A minimum direct gap target and a screen of crystals of space group P3m1

Here the task is to pick, out of 10 crystals of space group P3m1, one whose minimum direct gap is 2.7 eV, within 0.1 eV. Each candidate is run separately with PBEsol in Quantum ESPRESSO. From earlier calculations, the formation energy of each candidate is already known:

```
candidate	formation energy (eV/atom)
GaInBP3	-0.0270
Mg3BeO4	-2.5883
YAgSe2	-1.1967
Mg8SeS7	-1.3952
ScAl4InN6	-1.2114
SiSn	0.1218
Al5In3As8	-0.3170
Zn2BeS3	-0.8790
ZnBeTeSe	-0.5197
MgZn4CdO6	-1.5705
```

Going by earlier results for crystals of space group P3m1, those with a higher formation energy mostly have a smaller minimum direct gap. This guides which one to try.

I began with ScAl4InN6 and got a minimum direct gap of 1.6 eV. That is too low, so a crystal with a lower formation energy comes next: Mg8SeS7, whose formation energy is -1.3952 eV/atom. It gives 2.7 eV. With that, the search is over, since this crystal meets the target within tolerance.